### Finding the biaxial strain in the (0001) plane that gives GaIn3O6 (R3) a chosen band gap

We want the band gap of GaIn3O6 (R3) to come to 3.21 eV, give or take 0.02 eV, by changing the biaxial strain in the (0001) plane. Each run is a calculation with PBE0@PBE in GPAW. The atomic positions and cell shapes come from an earlier relaxation with PBE. Only the following settings are available for runs: 0, +1, +2 and +3 %.

Starting at 0 %, we find 3.33 eV. The result at the extreme setting exceeds the target, which leaves settings on a single side. Of these, +2 % is the next to run, and it returns 3.06 eV.

The linear estimate from the last two runs is about +0.9 %. The nearest setting we can use is +1 %, and it yields 3.20 eV. That is within the tolerance, and the search is complete.

The runs discussed so far are summarised below, in the sequence in which they were performed.

| strain (%) | band gap (eV) |
|---|---|
| 0 | 3.33 |
| 2 | 3.06 |
| 1 | 3.20 |